## Setting the biaxial strain in the (010) plane to get the target minimum direct gap for Ca2SiO4 (Pnma)

My goal was a minimum direct gap of 4.412 eV for Ca2SiO4 (Pnma), within 0.009 eV, by adjusting the biaxial strain in the (010) plane. I did the calculations in GPAW 26.7.0 at the PBEsol level. Of all the settings, only -1.2, 0, +1.2 and +2.4 % are open to me for runs.

My first run, at 0 %, gave 4.382 eV. The result fell short of the target. I needed a second point to find the direction, so I tried +1.2 %. That gave 4.311 eV.

Wrong direction. On the other side, at -1.2 %, I got 4.412 eV. That falls within the tolerance, so I did not need further runs. It took three runs in all.